# Looking among films with (10-10) faces that contain tellurium for a given minimum direct gap

We want to find, among 8 films with (10-10) faces that contain tellurium, a crystal whose minimum direct gap is 0.60 eV, allowing 0.03 eV. The minimum direct gap is calculated for one candidate after another with PBEsol in Quantum ESPRESSO.

Earlier calculations give the mean nearest-neighbour distance of each candidate, as listed below.

<table>
<tr><th>candidate</th><th>crystal structure</th><th>film</th><th>mean nearest-neighbour distance (Å)</th></tr>
<tr><td>ZnTe(10-10)</td><td>P6_422</td><td>9.9 Å</td><td>2.604</td></tr>
<tr><td>Pb6Te5Se(10-10)</td><td>P-3m1</td><td>11.7 Å</td><td>3.030</td></tr>
<tr><td>Cd3TeSe2(10-10)</td><td>P6_3mc</td><td>7.6 Å</td><td>2.621</td></tr>
<tr><td>Pb3Te2Se(10-10)</td><td>P-3m1</td><td>7.8 Å</td><td>2.957</td></tr>
<tr><td>Cd3Te2S(10-10)</td><td>–</td><td>12 Å, S at the surface</td><td>2.639</td></tr>
<tr><td>Cd3Te2Se(10-10)</td><td>–</td><td>12 Å, Se at the surface</td><td>2.691</td></tr>
<tr><td>CdTe(10-10)</td><td>wurtzite</td><td>7.9 Å</td><td>2.753</td></tr>
<tr><td>MgZnCdTe3(10-10)</td><td>P6_3mc</td><td>7.7 Å</td><td>2.677</td></tr>
</table>

Earlier results for films with (10-10) faces that contain tellurium show that those with a larger mean nearest-neighbour distance mostly have a smaller minimum direct gap, and this guides the choice.

The search begins with CdTe(10-10), whose minimum direct gap turns out to be 1.38 eV. We are above the target, so we move to a larger mean nearest-neighbour distance and take Pb6Te5Se(10-10) (3.030 Å). The result is 0.44 eV. If we draw a straight line through the last two results, the target falls at a mean nearest-neighbour distance of roughly 2.983 Å. The closest candidate left is Pb3Te2Se(10-10), at 2.957 Å, which yields 0.64 eV. Let us take stock. The results so far, read together with the guiding rule, place the wanted mean nearest-neighbour distance between 2.957 Å and 3.030 Å, with 0.60 eV as the aim. No candidate we have not yet tried falls inside that window, so the search stops here. The nearest we came was 0.64 eV, for Pb3Te2Se(10-10).